This workflow looks for the biaxial strain in the (001) plane that brings the volume per atom of AlP (zinc blende) to 20.17 Å³, allowing a deviation of 0.04 Å³, and answers the question with PET-OMAD-S calculations in UPET. The available settings are -1.5, 0, +1.5 and +3 %, and runs at any other setting are not possible.

A first calculation at 0 % yields 20.47 Å³. The value obtained so far is too high. Because stretching a crystal usually gives it more volume, the search moves to -1.5 %, which gives 20.16 Å³. With this, the target of 20.17 Å³ is met within the tolerance, and no further runs are needed.